Screening of crystals that contain gallium for a target elastic constant C11

Which of 12 crystals that contain gallium has an elastic constant C11 of 77 GPa, within 8 GPa, is determined by calculating the elastic constant C11 for one candidate at a time with SevenNet-0+D3(BJ) in SevenNet. For each candidate, the mean nearest-neighbour distance has been obtained in earlier calculations. The values are as follows.

```
candidate,structure,mean nearest-neighbour distance (Å)
LaGa2BiO6,R3,2.056
GaInTeSe,R3m,2.627
Y2GaInO6,P-6m2,2.075
Ga2Tl2TeSe3,P3m1,2.628
GaInBi2O6,P-6m2,2.107
AlGaSbAs,P3m1,2.525
GaTlBi2O6,P-6m2,2.135
MgZnGa4O8,F-43m,1.989
Ga4BiSb3,P-4m2,2.665
AlGa4As4P,R3m,2.423
GaAlAs2,R3m,2.453
AlGaCu2O4,P-3m1,1.888
```

Among crystals that contain gallium, a larger mean nearest-neighbour distance has mostly gone with a lower elastic constant C11 in earlier results. The choice of candidate is guided by this.

1. The first candidate is AlGa4As4P, with a calculated elastic constant C11 of 110 GPa.
2. A larger mean nearest-neighbour distance is sought because the last value is too high. The candidate AlGaSbAs (2.525 Å) is taken and gives 86 GPa.
3. The last two results, joined by a straight line, point to a mean nearest-neighbour distance of about 2.563 Å. The candidate GaInTeSe, with 2.627 Å, lies closest and gives 43 GPa.

For the target of 77 GPa, the mean nearest-neighbour distance of the wanted crystal is placed between 2.525 Å and 2.627 Å by the results so far and the search rule. No remaining candidate was found in this range. Of the three runs made, the closest result was given by AlGaSbAs, at 86 GPa.